The question is at which strain along [11-20] under uniaxial stress the maximum zone-centre phonon frequency without LO shift of ZnO (wurtzite) reaches 538.58 cm⁻¹, within 0.50 cm⁻¹. I answered it with PET-MAD-S 1.6 calculations in UPET 0.3.1. Only the following settings are available for the runs: -2, -1, 0, +1 and +2 %.

At 0 % the result is 543.02 cm⁻¹.

Too high, but a single run doesn't show the trend. A second run at −1 % gives 545.61 cm⁻¹.

A linear estimate from the last two runs says about +1.7 %. So the next run is at +2 %, the nearest available, giving 538.34 cm⁻¹.

The result is within the tolerance around the target, which ends the search after three runs.